Goal: find the biaxial strain in the (001) plane at which the in-plane stress of In2AsP (P-4m2) reaches 1.976 GPa, within 0.200 GPa. Calculations with PET-OMAD-S in UPET answer this. Possible settings: -3, -1.5, +1.5 and +3 % only.

At -1.5 % the result is -1.212 GPa. Next run: +1.5 %, chosen because the value is too low and more stretching needs more tensile stress. It gives 1.100 GPa.

By a straight line through the last two points, the target lies at about +2.6 %. The run at +3 %, the closest setting available, gives 2.042 GPa. Close enough to 1.976 GPa, and the search stops here.

All runs above, in order of execution:

| strain (%) | in-plane stress (GPa) |
|---|---|
| -1.5 | -1.212 |
| 1.5 | 1.100 |
| 3 | 2.042 |